Finding a crystal with a chosen formation energy among crystals of space group Cmcm that contain silicon

PBEsol calculations in Quantum ESPRESSO 7.5, one candidate at a time, are used to find which of 13 crystals of space group Cmcm that contain silicon has a formation energy of -0.47 eV/atom to within 0.09 eV/atom.

From earlier calculations, the volume per atom of each candidate is known:

```
candidate,volume per atom (Å³)
ScSi,17.61
CaSi,23.00
HfSi2,15.92
Ag2SiO3,14.21
TiSi2,13.90
SrSi,26.71
SiO2,17.78
HfMnSi,14.61
Au2SiP2,19.14
Li2La2Si3,20.29
LaMnSi2,17.96
Al2SiO5,9.32
BaSi,30.16
```

In earlier results for crystals of space group Cmcm that contain silicon, volume per atom and formation energy mostly rise together: a larger volume per atom goes with a higher formation energy. The next candidate is chosen on that basis.

1. The first candidate is Li2La2Si3. Its formation energy comes out as -0.65 eV/atom.
2. To bring the value up, SrSi is chosen for its larger volume per atom (26.71 Å³). Result: -0.52 eV/atom.

The result is close enough to -0.47 eV/atom, and the search ends with this crystal.